Which of 15 crystals of space group Cm has a band gap of 2.463 eV, within 0.100 eV? We calculate the band gap one candidate at a time with WC in SIESTA.

From earlier calculations, the candidates have the following mean nearest-neighbour distances:

| candidate | mean nearest-neighbour distance (Å) |
|---|---|
| Al4SbP3 | 2.41 |
| AlGa2N3 | 1.92 |
| Ni3AgSn2Sb | 2.54 |
| Y2SiGeO7 | 1.79 |
| GaIn5As5P | 2.56 |
| YAl2InO6 | 1.95 |
| Sr3La4 | 3.74 |
| MgZnGeO4 | 1.84 |
| SiGe4Sn3 | 2.53 |
| Sc4AlGa2InN8 | 2.16 |
| Cd5SeS4 | 2.54 |
| Si3Ge2SnC2 | 2.09 |
| Zr2HfSiO8 | 1.92 |
| AlGa3P2N2 | 2.06 |
| GaIn5Sb4AsP | 2.66 |

Earlier results show that crystals of space group Cm with a larger mean nearest-neighbour distance mostly have a smaller band gap. The selection follows this trend. The calculation begins with Zr2HfSiO8 and yields 3.458 eV. Since the value lies above the target, we turn to Sc4AlGa2InN8, whose mean nearest-neighbour distance is larger at 2.16 Å. It gives 0.831 eV. The linear estimate is a mean nearest-neighbour distance of about 2.01 Å. AlGa3P2N2, whose mean nearest-neighbour distance is 2.06 Å, comes nearest and gives 0.000 eV. AlGa3P2N2 departs from the expected trend, moving away from the target. Factors beyond the mean nearest-neighbour distance matter, and the search continues. Since the value lies below the target, we turn to YAl2InO6, whose mean nearest-neighbour distance is smaller at 1.95 Å. It gives 2.395 eV. This crystal fulfils the requirement, and the search is complete after four runs.